Out of 13 crystals of four elements, one with a minimum direct gap of 0.95 eV is sought, within 0.07 eV. Each candidate is calculated in turn with HISS+SOC in the unnamed plane-wave code. The structures were relaxed with a different method, r2SCAN, before these calculations.

The table below gives the mean atomic mass of each candidate, known in advance.

```
candidate,structure,mean atomic mass (u)
ZnGaCuSe3,Cm,72.59
Al5SbAs3P,R3m,51.24
AlGa4P4N,R3m,44.38
B5SbAs3P,R3m,43.16
In2AgAsSe2,I-4m2,95.06
Mg2GaCuSe4,I-42m,62.22
Cu2AgPSe4,I-42m,72.73
Mg2Ge2Sb3P,C2,73.77
AlGa3InN5,R3m,42.10
In2CuAgTe4,I-4,113.93
Mg2ZnCd2Te5,R3m,97.68
Mg2BeCd2Te5,R3m,92.04
Zn2Ge2Sb3P,C2,84.03
```

Among crystals of four elements, a higher mean atomic mass mostly goes with a smaller minimum direct gap, according to earlier results. The search uses this as a guide.

1. First comes AlGa3InN5, with a minimum direct gap of 2.67 eV.
2. The result is above the target. A crystal with a higher mean atomic mass is next, Mg2ZnCd2Te5 at 97.68 u, and it gives 1.97 eV.
3. Since the value is too high, In2CuAgTe4 is chosen next for its higher mean atomic mass, 113.93 u. It gives 0.97 eV.

That settles it: this is the crystal that was looked for.